### Matching a required formation energy within a set of crystals of space group I-4m2 that contain phosphorus

Which of 13 crystals of space group I-4m2 that contain phosphorus has a formation energy of −0.433 eV/atom, within 0.040 eV/atom? Candidates were calculated one at a time using LDA in CP2K 2026.2.

Earlier calculations had given the following values of mean nearest-neighbour distance for the candidates.

| candidate | mean nearest-neighbour distance (Å) |
|---|---|
| Al3As2P | 2.40 |
| Ga2InBi2P | 2.59 |
| In2BSb2P | 2.44 |
| Al3AsP2 | 2.37 |
| AlGa2P2N | 2.18 |
| Y2VPO8 | 1.73 |
| AlIn2AsP2 | 2.47 |
| Al3P2N | 2.15 |
| Al2TlP3 | 2.39 |
| In2CuPSe2 | 2.45 |
| Al2InAs2P | 2.44 |
| In3P2N | 2.36 |
| AlSb2P3 | 2.49 |

Previous results for crystals of space group I-4m2 that contain phosphorus had shown that a larger mean nearest-neighbour distance was mostly accompanied by a higher formation energy, and the next pick was based on this. Al3P2N was calculated first. Its formation energy came out at −0.779 eV/atom. Too low. The next candidate, In3P2N, had a larger mean nearest-neighbour distance (2.36 Å) and gave −0.093 eV/atom. The last two results, joined by a straight line, indicated a mean nearest-neighbour distance of roughly 2.26 Å. The next candidate was AlGa2P2N (2.18 Å), giving −0.426 eV/atom. The requirement was met, and no further crystals were examined.